This search targets a band gap of 0.707 eV, within 0.040 eV, for InSb (wurtzite). The variable is the thickness of a film with (10-10) faces, and PBE calculations in Quantum ESPRESSO supply each value. Runs are available at 4.1, 8.1, 12.2 and 16.2 Å and at no other settings.

The search starts at 12.2 Å, where the result is 0.481 eV. The first value is too low, but the way up is not yet clear. A run at 4.1 Å gives 1.086 eV. Since the runs at 4.1 Å and 12.2 Å bracket the target, we try 8.1 Å, which lies between them, and obtain 0.708 eV. This is within the tolerance of the target value, so the search ends.